We ask which of 15 crystals of space group Pmmm has a maximum zone-centre phonon frequency without LO shift of 652 cm⁻¹, within 20 cm⁻¹. The maximum zone-centre phonon frequency without LO shift is calculated with SevenNet-0 in SevenNet 0.13.0, one candidate at a time.

As a starting point, the following table gives the mean nearest-neighbour distance of each candidate, taken from earlier calculations.

| candidate | mean nearest-neighbour distance (Å) |
|---|---|
| BaSrZrPbO6 | 2.290 |
| Fe2Ni5Pd | 2.486 |
| Fe3Co3Pb2C2 | 2.116 |
| Ni7Pd | 2.458 |
| Fe2PdPt | 2.671 |
| NbWO5 | 1.957 |
| Co2NiPd | 2.461 |
| AlRhMo | 2.555 |
| HfSi2GeO8 | 1.844 |
| Nb4As3C | 2.409 |
| InNiCuPd | 2.663 |
| NiPt3S4 | 2.284 |
| Ag3Hg3P2 | 2.566 |
| FeCoPd2 | 2.657 |
| NiAgPd4Sn2 | 2.805 |

Among crystals of space group Pmmm, a larger mean nearest-neighbour distance has mostly gone together with a lower maximum zone-centre phonon frequency without LO shift in earlier results, and the search makes use of this.

For Fe3Co3Pb2C2, the first candidate, the calculated maximum zone-centre phonon frequency without LO shift is 469 cm⁻¹. That falls short of the target, which points to a smaller mean nearest-neighbour distance. The next candidate is HfSi2GeO8 (1.844 Å), and it yields 925 cm⁻¹. Fitting a straight line to the last two results places the target at a mean nearest-neighbour distance of about 2.007 Å. Among those left, NbWO5 with 1.957 Å comes closest, and the calculation returns 650 cm⁻¹. Since this result falls within the tolerance, this is the crystal that was sought, found after three runs.